Among 12 crystals of three elements, a crystal with a minimum direct gap of 0.5 eV, within 0.1 eV, was sought. The minimum direct gap was calculated for one candidate at a time with PBEsol+D3(BJ) in GPAW. Prior to these calculations, the crystal structures were relaxed with PBE. Each candidate is listed below with its mean atomic mass, which was available before the search.

| candidate | structure | mean atomic mass (u) |
|---|---|---|
| CsPbBr3 | cubic perovskite | 115.96 |
| CaSb2O6 | P-31m | 42.18 |
| KInF4 | I4/mcm | 38.32 |
| GaInP2 | Pmn2_1 | 61.62 |
| CsSnBr3 | cubic perovskite | 98.27 |
| Mg2Al2O5 | P-1 | 20.29 |
| CeAg2As2 | P-3m1 | 101.14 |
| SrMg2As2 | P-3m1 | 57.21 |
| ZnBeSe2 | I-42d | 58.08 |
| Na4SnS4 | P-42_1c | 37.66 |
| SrMgCl4 | Cmc2_1 | 42.29 |
| AgSbS2 | C2/c | 73.44 |

The choice of candidates relied on earlier results for crystals of three elements, in which the minimum direct gap is mostly smaller where the mean atomic mass is higher.

First, AgSbS2 was calculated. The result is 1.4 eV.

This is above the target, so a crystal with a higher mean atomic mass was chosen next: CsSnBr3, whose mean atomic mass is 98.27 u. It gives 0.6 eV.

This crystal meets the criterion, and the search stops here.